Which of the crystals that contain aluminium has the wanted formation energy

I was looking for one among 11 crystals that contain aluminium with a formation energy of −0.828 eV/atom, to within 0.030 eV/atom. Each candidate was calculated in turn in VASP using PBEsol.

Values of mean nearest-neighbour distance for all candidates were available from earlier calculations, as follows:

| candidate | structure | mean nearest-neighbour distance (Å) |
|---|---|---|
| Al3CuAg | P2/m | 2.53 |
| AlIn2AsN2 | Cm | 2.10 |
| Ti2NbAl5Co4 | Pm | 2.53 |
| Al2SbAs | P-6m2 | 2.69 |
| AlGa | Cmcm | 2.69 |
| AlInS3 | R-3 | 2.42 |
| AlIn2SbAs2 | Cm | 2.56 |
| AlGa2N3 | Imm2 | 1.91 |
| CrAl2FeGe2 | P-4m2 | 2.50 |
| TiTaNbAl9 | Cm | 2.70 |
| AlGa2InO6 | R3 | 1.93 |

For crystals that contain aluminium, a larger mean nearest-neighbour distance had mostly gone with a higher formation energy in earlier results. I chose candidates with that in mind. First I calculated Al2SbAs. Its formation energy was −0.101 eV/atom. That was too high, so I took a crystal with a smaller mean nearest-neighbour distance next: AlInS3, with a mean nearest-neighbour distance of 2.42 Å. It gave −0.833 eV/atom. The result was within the tolerance, so the search among the crystals ended here after two runs.